We look for the biaxial strain in the (110) plane that gives GeO2 (rutile) a maximum zone-centre phonon frequency without LO shift of 764 cm⁻¹, within 2 cm⁻¹. Each run is a MACE-MPA-0 calculation in MACE. Runs were possible at a fixed set of settings only. These were 0, +0.75, +1.5 and +2.25 %.

A first calculation at 0 % gives 775 cm⁻¹.

A value that is too high at an end of the range leaves just one direction to go. So the search moves to +1.5 %. This run gives 753 cm⁻¹.

A linear estimate puts the target at roughly +0.75 %. We try +0.75 %, the nearest setting, and get 763 cm⁻¹.

The value is within the tolerance. No further runs are needed.